Dependence of the density of LiC (Immm) on share of Li replaced by Na

The aim is the share of Li replaced by Na giving LiC (Immm) a density of 1.383 g/cm³, within 0.010 g/cm³, found by PBE calculations in VASP 6.6.1. The computed data cover only the settings 0, 25, 50, 75 and 100 %.

The first run, at 75 %, gives 1.540 g/cm³.

This is too high, and the direction is not yet known, so a second run is made at 100 %, giving 1.608 g/cm³.

A straight line through the last two runs reaches the target at about 17 %, and the nearest available setting, 25 %, gives 1.413 g/cm³.

Continuing in the same direction to 0 % gives 1.339 g/cm³.

The target of 1.383 g/cm³ falls between the results of the neighbouring settings 0 % and 25 %, and the search ends without a setting that meets it. Linear interpolation suggests about 15 %. Of the two, 25 % is closer, with 1.413 g/cm³.